# Finding the thickness of a film with (100) faces that gives ZnHgSe2 (Pna2_1) a chosen electron affinity

The electron affinity of ZnHgSe2 (Pna2_1) is to be brought to 4.254 eV, within 0.040 eV, by varying the thickness of a film with (100) faces. Each run is a BLYP+D3 calculation in SIESTA. The crystal structures were relaxed beforehand with HSE06. Only the settings 3.6, 7.2, 10.7 and 14.3 Å are available for runs.

First run: 3.6 Å, giving 3.615 eV. An extreme setting was tried first, and its value is too low. The search therefore moves to the remaining side, starting with 10.7 Å, which yields 4.262 eV. The target 4.254 eV is met within the tolerance, and the search ends.